Screening point defects in crystals that contain sulfur for a target change in volume per atom

Which of 10 point defects in crystals that contain sulfur has a change in volume per atom of 1.60 %, within 0.10 %? To answer this, the change in volume per atom of one candidate after another is calculated with PBE+D3(BJ) in VASP 6.6.1. Previous calculations supply the distance to the site's neighbours of all candidates, as shown in the table below.

```
candidate   crystal structure                                           defect  mean distance to neighbours (Å)
ReMo3S8                  Pmm2                                         6.25% Cl                             2.50
Al4Se3S                  P3m1                                         6.25% Sn                             2.65
Hf2TiSe3S3               P3m1                       Bi-doped, cell of 36 atoms                             2.88
Hf5Se2S8                P-3m1                       As-doped, cell of 45 atoms                             2.68
GaInS2                    R3m                       Ge-doped, cell of 28 atoms                             2.54
TiSnTe2S2                P3m1                       Ga-doped, cell of 24 atoms                             2.37
W3MoSe5S3                P3m1                       Sb-doped, cell of 36 atoms                             2.75
WMo3TeS7                 P3m1                       Sc-doped, cell of 36 atoms                             2.67
HfSeS                    P3m1                                           25% Bi                             3.04
Zr2TeS3                  P3m1  8.33% P, +3% biaxial strain in the (0001) plane                             2.47
```

The search is guided by a trend seen in earlier results for point defects in crystals that contain sulfur, where a larger distance to the site's neighbours mostly comes with a larger change in volume per atom.

We begin with Ge-doped GaInS2, for which the calculation gives 0.91 %. The result lies below the target, so the next choice is Sc-doped WMo3TeS7, with a larger distance to the site's neighbours of 2.67 Å. This gives 0.74 %. The result for Sc-doped WMo3TeS7 moved away from the target, contrary to the rule of thumb, so the distance to the site's neighbours is evidently not all that counts. The search continues. To raise the value toward the target, we move to a larger distance to the site's neighbours with Bi-doped Hf2TiSe3S3, whose distance to the site's neighbours is 2.88 Å. Its result is 1.58 %. This crystal is therefore the one that was looked for, and the search ends here.